At which pressure does the volume per atom of K3Sb (P6_3/mmc) reach 38.57 Å³, within 0.40 Å³? Answered by PET-OMAD-S calculations in UPET 0.3.1. The settings are limited to 0, 1, 2 and 4 GPa.

First run at 2 GPa: 36.68 Å³. So far the value is too low. It is known that pressure lowers the volume per atom, so the next run uses 1 GPa and gives 38.78 Å³. The target of 38.57 Å³ is met within tolerance, so the search stops here. Interpolated between the runs, the setting for exactly 38.57 Å³ is about 1.10 GPa.